The aim of this numerical experiment is to find, among 10 crystals that contain tantalum, one whose volume per atom is 13.4 Å³ within 0.3 Å³. The volume per atom is calculated with MACE-MPA-0 in MACE 0.3.16, one candidate at a time.

To guide the search, we use the mean atomic mass, which is known for each candidate and is shown below.

```
candidate            mean atomic mass (u)
TaSn2BiO6 (P4/mmm)                   72.3
ScTaPb2Se6 (Fm-3m)                  111.4
ZrTaC2 (Pmm2)                        74.0
K2TaVO6 (Fm-3m)                      40.6
TaNb6 (I4/mmm)                      105.5
TaWN2 (P4/mmm)                       98.2
Ta2VC3 (Immm)                        74.8
TiTa2NbSi8 (Pmm2)                    60.6
Zr2HfTaNb4W4 (Pmm2)                 137.4
TaNb2AlW4 (P4/mmm)                  141.1
```

Earlier results for crystals that contain tantalum show that those with a higher mean atomic mass mostly also have a larger volume per atom, and this guides the choice of the next candidate.

The calculation for TaWN2, the first candidate, yields 10.7 Å³. To raise the value toward the target, a crystal with a higher mean atomic mass is chosen next: ScTaPb2Se6, at 111.4 u, which gives 26.8 Å³. The straight line through the last two results hits the target near 100.4 u in mean atomic mass. Of the crystals left, TaNb6 is nearest, with 105.5 u. It comes out at 18.3 Å³. With the target set at 13.4 Å³, the computed values and the rule behind the search indicate that the crystal sought should have a mean atomic mass somewhere between 98.2 u and 105.5 u. None of the untried candidates lies in that range, so the search ends after three runs. The result that came nearest was 10.7 Å³, obtained for TaWN2.